Among 14 crystals that contain aluminium, we seek one with a density of 3.199 g/cm³ within 0.200 g/cm³. The calculations use PBE as implemented in VASP, one candidate at a time. We list the candidates together with their known mean atomic masses.

| candidate | structure | mean atomic mass (u) |
|---|---|---|
| KAlMo2O8 | P-3m1 | 32.16 |
| AlGaAu | half-Heusler | 97.89 |
| AlSb2As3 | I-4m2 | 82.54 |
| AlNiPtIr | R3m | 118.24 |
| Y3Al3InSbN8 | Pm | 43.52 |
| AlInCu2O4 | Imm2 | 41.61 |
| MgAl | Pmma | 25.64 |
| AlGaIn2P4 | Fmm2 | 56.28 |
| ZrTaAl2 | P4/mmm | 81.53 |
| TiAl | I4_1/amd | 37.42 |
| Al2InN3 | Cmc2_1 | 35.13 |
| ZnAl3GaCdO8 | P-1 | 32.60 |
| Al3Ga2As3P2 | Cm | 50.71 |
| MnAl3O6 | R3 | 23.19 |

Among crystals that contain aluminium, those with a higher mean atomic mass mostly have a higher density, according to earlier results. The search uses this trend.

1. The first candidate is Al3Ga2As3P2. Its density comes out as 3.748 g/cm³.
2. The result is too high. We therefore pick a crystal with a lower mean atomic mass: Y3Al3InSbN8, at 43.52 u. It gives 5.051 g/cm³.
3. The result for Y3Al3InSbN8 moved away from the target, against the rule of thumb. The mean atomic mass is therefore not the only factor. The search continues. Since the value is above the target, we try MgAl, with a lower mean atomic mass of 25.64 u. This gives 2.213 g/cm³.
4. A linear estimate from the last two results suggests a mean atomic mass near 31.85 u. The closest remaining candidate is KAlMo2O8, with 32.16 u. Its result is 3.209 g/cm³.

This crystal is therefore the one sought, and the search ends.